Candidates from a set of 14 crystals of four elements are calculated one at a time with r2SCAN+rVV10 in VASP, until one shows a band gap of 1.21 eV within 0.20 eV. Before these calculations, the crystal structures are relaxed with PBEsol. Each candidate's mean atomic mass, known in advance, appears in the table below.

```
candidate           mean atomic mass (u)
Si2SnPbO8 (Pmmm)                   42.51
Sc2ZrPbO6 (P4/mmm)                 48.43
Ga8SbAs6P (Pmm2)                   72.50
YAlGaN3 (Cm)                       37.94
HfTi3CN (Amm2)                     58.02
HfCdB2O6 (R-3)                     40.85
CaLi2Nb2O7 (Cmcm)                  29.31
MgZnGe2O6 (R3)                     33.09
Nb6AlSiC4 (P-6m2)                  55.05
Sr2TaRuO6 (C2/m)                   55.33
Na2TaNbO6 (P4/mmm)                 41.58
SrCaHf2O6 (P4/mmm)                 58.07
NaLiNb2O6 (R3)                     31.17
NiCuPdSn (F-43m)                   86.84
```

Among crystals of four elements, a higher mean atomic mass mostly goes with a smaller band gap in earlier results. We use this trend to choose the next candidate.

The search begins with Si2SnPbO8, which yields 1.43 eV.

To bring the value down, we select Sc2ZrPbO6, whose mean atomic mass of 48.43 u is higher, and obtain 1.24 eV.

The result identifies this crystal as the one sought.